# Selecting a crystal from crystals of space group P4/mmm that contain copper by its Debye temperature

Which of 11 crystals of space group P4/mmm that contain copper has a Debye temperature of 265 K, within 9 K? I calculate the Debye temperature with MACE-MPA-0 in MACE 0.3.16, one candidate at a time. Below, each candidate is listed with its mean atomic mass, which I already have.

```
candidate   mean atomic mass (u)
Ta2CuW                     152.3
Al4CuPt                     61.1
Ta3Co2Cu                   120.7
NaCuO                       34.2
Al2NiCu                     44.1
BaSrCuTeO2                  74.7
AlCuAg2                     76.6
La2InCu                    114.0
AlCu2Mo                     62.5
MnCd2Cu                     85.8
CuPbTe2                    131.5
```

The choice follows what earlier results show for crystals of space group P4/mmm that contain copper, namely that the Debye temperature tends to fall as the mean atomic mass rises. My first run is for Al2NiCu, and the result is 425 K. Above the target. A crystal with a higher mean atomic mass comes next, Ta3Co2Cu with 120.7 u, giving 268 K. That matches the target of 265 K within the tolerance, and I stop after two runs.